This search concerned the biaxial strain in the (0001) plane needed for TaNbC2 (P-6) to reach a mean nearest-neighbour distance of 2.128 Å, within 0.001 Å. The mean nearest-neighbour distance was calculated with CHGNet 0.3.0, using the chgnet package. Only the settings -2.4, -1.6, -0.8 and 0 % were available for the runs.

The search began at 0 %, which gave 2.143 Å.

At this stage the result was too high. It is known that stretching a crystal usually moves its atoms apart, so the search moved to -1.6 %. There the value was 2.128 Å. This met the target within the tolerance, which concluded the search.